## Finding the biaxial strain in the (001) plane at which ZrHfO4 (P-4m2) has the in-plane stress we want

Take ZrHfO4 (P-4m2). We change its biaxial strain in the (001) plane until the in-plane stress is 5.0 GPa, within 1.0 GPa. The calculations are PBEsol, done in ABINIT 10.8.3. The catch is that runs exist for -2, -1, +1 and +2 % and for nothing in between.

First try: -1 %. That gives -6.1 GPa. The value came out too low. What we know is that more stretching needs more tensile stress. So +2 % is the sensible next step. It gives 11.0 GPa. The last two runs define a straight line. That line reaches the target around +0.9 %. So we go to +1 %, which gives 5.7 GPa. That is close enough to the target. The search took three runs.